## Determination of the biaxial strain in the (001) plane that sets the volume per atom of ZnO (P4_2/mnm)

Calculations with r2SCAN in the unnamed plane-wave code determine which biaxial strain in the (001) plane brings the volume per atom of ZnO (P4_2/mnm) to 12.70 Å³, within 0.02 Å³. Runs are possible only at the following settings: 0, +1, +2 and +3 %.

Starting point: 0 %, with a result of 12.34 Å³.
With the result too low, the search turns to the side indicated by physics: stretching a crystal usually gives it more volume. Accordingly, +2 % is run next and returns 12.58 Å³.
Fitting a straight line to the last two results puts the target near +3.0 %. The run is made at +3 %, the nearest available setting, and gives 12.70 Å³.
With this result inside the tolerance of the target, the search is complete.